## Search over thickness of a film with (010) faces for a chosen surface energy of WMo (Cmmm)

For WMo (Cmmm), the thickness of a film with (010) faces is varied until the surface energy reaches 3.26 J/m² within 0.01 J/m². All runs use PBE in SIESTA. Only the settings 6.7, 9, 11.2 and 13.5 Å are supported for runs.

Starting at 11.2 Å, the run returns 3.19 J/m².

With one result too low and no direction known, the next run goes to 13.5 Å. It gives 3.17 J/m².

Wrong direction, so the next run is placed at 9 Å, on the other side, with the result 3.20 J/m².

The direction was right, the step too small. Continuing to 6.7 Å gives 3.26 J/m².

That lies within the tolerance, which ends the search.